Searching crystals of space group P31m that contain tellurium for a crystal with the minimum optical phonon frequency I need

The aim is to find, among 9 crystals of space group P31m that contain tellurium, a crystal whose minimum optical phonon frequency is 18.8 cm⁻¹ to within 1.0 cm⁻¹. Each candidate is calculated in turn with PET-OMAD-S using UPET. From earlier calculations, the mean nearest-neighbour distance of each candidate is already known:

| candidate | mean nearest-neighbour distance (Å) |
|---|---|
| ZnHg5Te6 | 2.74 |
| Hg3Pb3TeSe2S3 | 2.68 |
| Mg5ZnTe6 | 2.72 |
| Cd6Te2SeS3 | 2.58 |
| Zn3Hg3TeSe2S3 | 2.42 |
| Cd6TeSe2S3 | 2.57 |
| Zn6Te2SeS3 | 2.39 |
| Be5CdTe6 | 2.46 |
| Mg6Te2SeS3 | 2.52 |

In earlier results for crystals of space group P31m that contain tellurium, those with a larger mean nearest-neighbour distance have mostly had a lower minimum optical phonon frequency, and this guides the choice here.

First up is Be5CdTe6, with a result of 51.4 cm⁻¹.

As the result lies above the target, the search continues with Mg5ZnTe6, where the mean nearest-neighbour distance is larger at 2.72 Å, and obtains 35.6 cm⁻¹.

Being too high, this calls for a candidate with a mean nearest-neighbour distance that is larger. ZnHg5Te6, at 2.74 Å, gives 19.0 cm⁻¹.

This crystal fits the requirement, so no further candidates need to be checked.